Our goal is an electron affinity of 5.3 eV, within 0.2 eV, and the candidates are 9 films with (001) faces that contain oxygen. Each is calculated separately with PBEsol using the unnamed code. Earlier calculations give the band gap of each candidate, and these values are listed in the table below.

| candidate | crystal structure | film | band gap (eV) |
|---|---|---|---|
| AgIO4(001) | I4_1/a | 5.8 Å | 0.206 |
| LiNbO3(001) | C2/c | 4.9 Å | 2.944 |
| GdGaO3(001) | C2/m | 5.8 Å | 1.857 |
| Al2Ga2GeO8(001) | C2/m | 22.9 Å | 1.505 |
| Li2O(001) | Pnma | 8.7 Å | 2.660 |
| ZrSeO(001) | P2_13 | 5.8 Å | 1.822 |
| MoPbO4(001) | I4_1/a | 9.0 Å | 2.447 |
| Ge2SnO6(001) | C2/c | 7.9 Å | 1.037 |
| KAgSiO3(001) | C2/c | 10.0 Å | 2.146 |

Among films with (001) faces that contain oxygen, a larger band gap has mostly gone together with a smaller electron affinity in earlier results, and the search uses this to decide which candidate to try.

1. We start with Ge2SnO6(001), for which the calculation gives 6.2 eV.
2. That result is too high, so a crystal with a larger band gap comes next: Al2Ga2GeO8(001), whose band gap is 1.505 eV. It gives 5.3 eV.

Because this result meets the target of 5.3 eV within the tolerance, this crystal is the one the search was after.